Among 9 crystals that contain tantalum, which one reaches a longitudinal speed of sound of 4.1 km/s, to within 0.1 km/s? Candidates are calculated one by one with PBEsol in the unnamed plane-wave code.

Earlier calculations provide the volume per atom for all candidates, listed here.

```
candidate          volume per atom (Å³)
TaCu3Se4 (P-43m)                 21.885
TaW3 (P4_2/mmc)                  16.361
TiTaNbC3 (Imm2)                  10.640
LuTaO4 (Pmn2_1)                  20.958
TaCo2N3 (C2/m)                    8.733
TaWMo2N2 (P4mm)                  11.940
Ta2WN3 (Amm2)                    10.424
ZrTa8Nb (P-1)                    18.023
Mg2TaPt3 (P4/mmm)                15.560
```

For crystals that contain tantalum, those whose volume per atom is larger have mostly had a longitudinal speed of sound that is lower, according to earlier results. That guides which candidate comes next. TaCo2N3 is calculated first and gives 6.4 km/s. The result is above the target. I turn to a crystal with a larger volume per atom, Mg2TaPt3 (15.560 Å³), which gives 4.4 km/s. A linear estimate from the last two results gives a volume per atom of about 16.584 Å³. The closest remaining candidate is TaW3 (16.361 Å³). Its result is 4.9 km/s. The result for TaW3 goes against the guide, so volume per atom cannot be the only factor. The search continues from here. Since the value is too high, a larger volume per atom is needed. ZrTa8Nb has 18.023 Å³ and gives 4.1 km/s. With this, the crystal that meets the target of 4.1 km/s is found, and the search ends.